Among 9 crystals that contain nitrogen, one with a Young's modulus of 215.68 GPa is wanted, to within 10.00 GPa. The Young's modulus is obtained for each candidate in turn with PBEsol, using CP2K 2026.2. The table below gives the volume per atom of each candidate, taken from earlier calculations.

```
candidate        volume per atom (Å³)
ScInN2 (R-3m)                   11.99
InAlN2 (P4/mmm)                 10.93
HfCdN2 (P3m1)                   13.44
HfWN2 (P-6)                     11.34
InN (rock salt)                 12.81
ZnGeN2 (R-3m)                    9.76
AlN (rock salt)                  8.40
InBiN2 (P4/mmm)                 15.22
WN (NiAs type)                   9.90
```

For crystals that contain nitrogen, previous results indicate that the volume per atom and the Young's modulus tend to move in opposite directions, a larger volume per atom mostly accompanying a lower Young's modulus. The next candidate is chosen with this in mind. The first calculation, for ScInN2, yields 270.71 GPa. The value is too high. A crystal with a larger volume per atom is taken next, InN (12.81 Å³), and gives 258.07 GPa. The result is above the target, which points to a crystal with a larger volume per atom. HfCdN2, whose volume per atom is 13.44 Å³, gives 169.34 GPa. The search was closed after three runs without a match. On the results so far and the rule guiding the search, the crystal sought should have a volume per atom between 12.81 Å³ and 13.44 Å³, yet none of the untried candidates falls within that interval. The closest value found was that of InN, at 258.07 GPa.